### CaCuSO (Pmmm): lattice parameter c controlled by pressure

A series of PBE calculations with VASP 6.6.1 was used to identify the pressure at which the lattice parameter c of CaCuSO (Pmmm) comes to 4.41 Å, within 0.01 Å. Calculations are available only at the following settings: 0, 1.5, 3 and 4.5 GPa.

The first setting, 0 GPa, gives a value of 4.47 Å.

Because pressure usually shortens the lattice parameters, a value that is too high indicates on which side the target lies. The next run was therefore made at 1.5 GPa and yielded 4.44 Å.

A linear estimate from the last two results places the target near 3.0 GPa. At the closest available setting, 3 GPa, we obtain 4.40 Å.

The target is thus met at 3 GPa, where the calculation gives 4.40 Å.